Question: at which share of Al replaced by La does the band gap of AlCuO2 (R-3m) reach 2.292 eV, within 0.020 eV? Calculations with r2SCAN in VASP answer it. Runs are possible only at 0, 33.3, 66.7 and 100 %.

First run at 66.7 %: 2.345 eV. This is above the target. With a single run the direction is unclear, so 100 % is tried next: 2.777 eV. The last step moved away from the target, so the search turns to 33.3 %, on the other side. It gives 2.250 eV. Between the neighbouring settings 33.3 % and 66.7 % the result crosses the target 2.292 eV, yet both miss the tolerance. 33.3 % is the closest, at 2.250 eV, and a straight line between the two results meets the target at roughly 48 %.